Calculations with SevenNet-l3i5 in SevenNet are used to identify which of 13 crystals that contain tin reaches a mean nearest-neighbour distance of 2.67 Å, within 0.04 Å. The candidates are treated one at a time. The mean atomic mass is already known for each candidate and is listed in the following table.

```
candidate,structure,mean atomic mass (u)
CsKSn2Cl6,P4/mmm,62.2
Cd2Sn2C3,R3m,71.2
Si2Ge3Sn2C,Cmm2,65.4
Si3Sn,Fm-3m,50.7
Ag3Au5Sn8,C2/m,141.1
MgZnGeSnO6,R3,37.7
Mg2Zn4CdSnO8,P1,41.8
Ca2ZrSnO6,I4/m,38.6
SiSnC2,Cm,42.7
SrTi2SnO6,Amm2,39.8
LiInSnO4,Pmc2_1,43.5
Ba2ZrSnO6,P4/mmm,58.1
CdCu2SnTe4,Ama2,108.6
```

In crystals that contain tin, as earlier calculations show, a higher mean atomic mass mostly coincides with a larger mean nearest-neighbour distance. The search takes this tendency as its guide.

1. Calculated first, Mg2Zn4CdSnO8 has a mean nearest-neighbour distance of 2.03 Å.
2. Too low, then. Moving to a higher mean atomic mass leads to CdCu2SnTe4 (108.6 u), for which the calculation returns 2.67 Å.

This crystal fulfils the requirement, and no further candidates need to be examined.